### Identification of a crystal with a given band gap among crystals that contain chlorine

Calculations with LDA in VASP are made, one candidate after another, to find which of 14 crystals that contain chlorine reaches a band gap of 3.333 eV within 0.200 eV. The formation energy of each candidate, known from earlier calculations, is listed in the table below.

\begin{tabular}{lrr}
\hline
candidate & structure & formation energy (eV/atom) \\
\hline
NaLi5Cl6 & C2/m & -2.01 \\
Cs2ICl & R-3m & -1.97 \\
Li2InCl5 & I4/m & -1.56 \\
K2WCl6 & Fm-3m & -1.53 \\
CaMoS2Cl & I-4m2 & -1.22 \\
CsCl & CsCl type & -2.17 \\
CsLiPb2Cl6 & P4/mmm & -1.41 \\
CaLi6Cl8 & Fm-3m & -2.12 \\
CsPbCl3 & cubic perovskite & -1.64 \\
Zn6P3Br2Cl & P31m & -0.45 \\
InCdS2Cl & P2/m & -0.65 \\
Rb2SnCl6 & Fm-3m & -1.70 \\
Rb5SeCl3 & P-62m & -1.53 \\
Li5AuCl6 & C2/m & -1.66 \\
\hline
\end{tabular}

Among crystals that contain chlorine, a higher formation energy has generally gone together with a smaller band gap in earlier results, and the search makes use of this.

For CsPbCl3, the first candidate, the calculation yields 1.522 eV. The value lies below the target. The search therefore turns to CaLi6Cl8, whose formation energy of -2.12 eV/atom is lower, and obtains 5.971 eV. Drawing a straight line through the last two points, one expects the target at a formation energy of roughly -1.84 eV/atom. Cs2ICl, with -1.97 eV/atom, lies nearest to this and yields 3.842 eV. Being too high, this result points to a crystal with a higher formation energy. The choice falls on Rb2SnCl6 (-1.70 eV/atom), which yields 2.149 eV. The search is concluded with a negative result. According to the results so far and the rule applied, the formation energy of the sought crystal ought to lie in the interval from -1.97 eV/atom to -1.70 eV/atom. Every untried candidate lies outside it. The closest value recorded is 3.842 eV, for Cs2ICl.